The biaxial strain in the (0001) plane at which the density of Al2O3 (R-3c) equals 3.90 g/cm³ within 0.02 g/cm³ is sought. Calculations are carried out with PBE in CP2K 2026.2. Runs are restricted to the settings -3.6, -2.4, -1.2 and 0 %.

The initial setting is 0 %, for which the calculation gives 3.87 g/cm³.

So far the result is too low. It is known that stretching a crystal usually lowers its density. The search is therefore moved to −1.2 %, and 3.95 g/cm³ is obtained. Neither −1.2 % nor 0 % gives a result within the tolerance, although the target of 3.90 g/cm³ lies between their results and no setting exists between them. The nearest result is 3.87 g/cm³, obtained for 0 %. By straight-line interpolation, the target would be reached at about −0.4 %.